Finding the pressure that gives Al4CuPt (P4/mmm) a target lattice parameter a

The question here is at which pressure the lattice parameter a of Al4CuPt (P4/mmm) reaches 4.17 Å, within 0.01 Å, and we answer it with PBE calculations in GPAW. Runs are only possible at the following settings: 0, 2, 4 and 6 GPa.

A first run at 6 GPa comes out at 4.14 Å.

Our current value is too low. Physics points the way here: pressure usually shortens the lattice parameters. Following that, we moved to 2 GPa and obtained 4.20 Å.

A linear estimate based on the last two runs suggests about 4.0 GPa, so the next run is at 4 GPa, which comes out at 4.17 Å.

This lies within the tolerance of the target, so the search ends here, after three runs.